# Target density of Hf2Ti3N5 (C2/m): determination of the biaxial strain in the (001) plane

Target: a density of 8.805 g/cm³ for Hf2Ti3N5 (C2/m), within 0.020 g/cm³, set by biaxial strain in the (001) plane. Runs use PET-MAD-S 1.6 in UPET. Runs can be performed at -1, 0, +1 and +2 % and at no other setting.

Starting at +1 % gives 8.928 g/cm³. The value so far is too high. Since stretching a crystal usually lowers its density, the next setting is +2 %, which gives 8.807 g/cm³. The target 8.805 g/cm³ is met within the tolerance, which ends the search after two runs.